Task: find the share of In replaced by Ga at which In2CdS4 (Ama2) has a mean nearest-neighbour distance of 2.304 Å ± 0.006 Å, using PET-MAD-S 1.6 in UPET. Runs can be done only at 0, 25, 50, 75 and 100 %.

At 0 %, the first result is 2.467 Å.

Since the first run, at an extreme setting, came out too high, the search can only move in one direction. 50 % is next and yields 2.333 Å.

Right direction, too small a step. The next run is further on, at 75 %, and gives 2.319 Å.

The value moved toward the target without reaching it. Going further, to 100 %, gives 2.304 Å.

That meets the target 2.304 Å within the tolerance. Search complete after four runs.